Here the goal is a band gap of 1.45 eV for SnO2 (I4_1/amd), within 0.01 eV, and the setting to vary is biaxial strain in the (001) plane. All runs use PBE+D3 in GPAW. All calculations start from structures already relaxed with PBEsol. Keep in mind that calculations could only be done for -1.2, 0, +1.2 and +2.4 %.

Starting at 0 %, the result is 1.38 eV.

To see which way to go from a value that is too low, a second run at +1.2 % is needed. It gives 1.32 eV.

Based on a straight line through the previous two runs, about -1.4 % should do it. Running at -1.2 %, the nearest option, gives 1.44 eV.

This one is within tolerance: 1.44 eV at -1.2 %. That makes three runs in all.